Search for a target minimum direct gap among crystals of three elements

Calculations with PBE+D3 in Quantum ESPRESSO 7.5 determine the minimum direct gap of 10 crystals of three elements, one at a time, until one comes to 1.1 eV, within 0.2 eV. Before these calculations, all structures had been relaxed with LDA. The candidates and their known mean atomic masses are:

| candidate | structure | mean atomic mass (u) |
|---|---|---|
| In3AsP2 | P3m1 | 80.22 |
| Si2CO6 | C2 | 18.24 |
| Mg3Zn5O8 | Pm | 32.99 |
| Al2InAs3 | P3m1 | 65.59 |
| BaSnS2 | P2_1/c | 80.04 |
| SrSnS2 | P2_1/c | 67.61 |
| AlB5N6 | Cm | 13.76 |
| SiGe5N8 | Pm | 35.95 |
| Al2InSb3 | P3m1 | 89.01 |
| Al2InP3 | P3m1 | 43.62 |

Earlier data on crystals of three elements show that the minimum direct gap is mostly smaller where the mean atomic mass is higher. This holds for crystals of three elements and directs the search.

1. The search starts with In3AsP2, which gives 0.4 eV.
2. The target lies above this value, so Al2InAs3, at a lower mean atomic mass of 65.59 u, is calculated next: 1.0 eV.

After two runs, Al2InAs3 gives 1.0 eV, which meets the target of 1.1 eV.